**Search over strain along [001] under uniaxial stress for a target minimum direct gap of Zr3HfO8 (P-4m2)**

The aim was to find the strain along [001] under uniaxial stress at which the minimum direct gap of Zr3HfO8 (P-4m2) reached 4.127 eV, within 0.005 eV. Each run was a PBEsol calculation in VASP. The crystal structures had been relaxed with PBE before these calculations. The settings open to the runs were limited to 0, +1.2, +2.4 and +3.6 %.

A first run was made at 0 %, giving 4.058 eV.

Starting from an extreme setting gave a value that was too low. With every remaining setting on one side, +2.4 % was tried next, and the result was 4.128 eV.

That value was close enough to 4.127 eV, and the search stopped there, having taken two runs.